**Target minimum direct gap of SiO2 (P3_221): scan over pressure**

At which pressure does the minimum direct gap of SiO2 (P3_221) come to 6.27 eV, within 0.03 eV? Runs with PBE in GPAW were made to find out. No runs were possible between or beyond the listed settings, which were 0, 5, 10 and 20 GPa.

The search began at 0 GPa, which gave 5.90 eV. After the first run at an extreme setting gave a value that was too low, the search was limited to settings on one side. The result for 5 GPa was 6.12 eV.

From the last two runs, a linear estimate pointed to about 8.4 GPa. At 10 GPa, the nearest setting available, the result was 6.27 eV. This met the target of 6.27 eV: at 10 GPa, the value was 6.27 eV, after three runs.